The task is to find the pressure at which the volume per atom of CsCaF3 (cubic perovskite) reaches 17.426 Å³, within 0.090 Å³. Calculations with PET-OMat-S in UPET answer it. The search is limited to 0, 2, 4 and 6 GPa. Runs cannot be made at any other setting.

The opening run uses 4 GPa. It yields 17.906 Å³. The value so far is too high. It is known that pressure lowers the volume per atom. The next setting is therefore 6 GPa. It gives 17.400 Å³.

This is within the tolerance. The search ends. By interpolation, the setting for exactly 17.426 Å³ is about 5.90 GPa.